**Volume per atom as the selection criterion among crystals of four elements**

This search looked for a volume per atom of 26.7 Å³, within 0.6 Å³, among 14 crystals of four elements. The volume per atom was computed candidate by candidate with LDA in Quantum ESPRESSO 7.5.

The mean atomic mass of each candidate was already known and is listed below.

| candidate | structure | mean atomic mass (u) |
|---|---|---|
| Ba2LaSbS6 | Fm-3m | 72.77 |
| B3SbAsP | P3m1 | 43.35 |
| AlGaIn2Te4 | I222 | 104.59 |
| ZrHfNi2Sn2 | P-4m2 | 104.09 |
| Sr2VMoO6 | P4/mmm | 41.81 |
| Al3NiPtRh | P4mm | 72.94 |
| Sr2ScNbO6 | Amm2 | 40.91 |
| Mo2TeSe2S | P3m1 | 84.92 |
| HfTiMoO6 | P3m1 | 46.48 |
| AlGaSbAs | P3m1 | 73.35 |
| ZrCo6Si5Ge | P6mm | 50.61 |
| ZrHfTiN3 | P3m1 | 59.93 |
| Ga5InSbAs5 | P3m1 | 79.98 |
| Ta2Nb2BC | P-3m1 | 95.09 |

Earlier data on crystals of four elements linked a higher mean atomic mass with a larger volume per atom in most cases. This relation, limited to crystals of four elements, directed the search.

The first calculation, for AlGaSbAs, returned 24.9 Å³. The result lay below the target. The next candidate, Mo2TeSe2S, had a higher mean atomic mass (84.92 u) and gave 19.8 Å³. For Mo2TeSe2S, the value went the wrong way despite the rule of thumb. The mean atomic mass alone did not decide the outcome, and the search went on. Since the value fell short of the target, AlGaIn2Te4 was chosen for its higher mean atomic mass of 104.59 u. Its result was 26.9 Å³. The match was found here, after three runs.